We look for the share of B replaced by Al that gives BN (zinc blende) a volume per atom of 10.41 Å³, within 0.20 Å³. Each run is a PET-OMAD-S calculation in UPET. Runs were possible at a fixed set of settings only. These were 0, 25, 50, 75 and 100 %.

We start at 0 %. The result is 5.85 Å³. The search began at an extreme setting. The result came out too low. Only settings on one side can raise it, so 50 % is next. The new value is 8.06 Å³.

The value moved toward the target but stopped short. The next run, at 75 %, gives 9.24 Å³. A linear estimate puts the target at roughly 100 %. We try 100 %, the nearest setting, and get 10.50 Å³. The value is within the tolerance. No further runs are needed.